To find the strain along [11-20] under uniaxial stress that brings the transverse strain of SiC (P6_3mc) to 0.21 %, within a tolerance of 0.05 %, a sequence of PET-MAD-S 1.6 calculations was run with UPET 0.3.1. Only the settings -3, -1.5, +1.5 and +3 % are accessible to the calculations, which restricts the comparison to these points.

The opening run is made at +1.5 % and returns −0.23 %.

The result so far was too low, and since a crystal that is stretched in one direction usually shrinks across it, the next run used −1.5 %, which gave 0.23 %.

This value is within the tolerance of the target, so no further runs were needed, and the search was complete after two runs.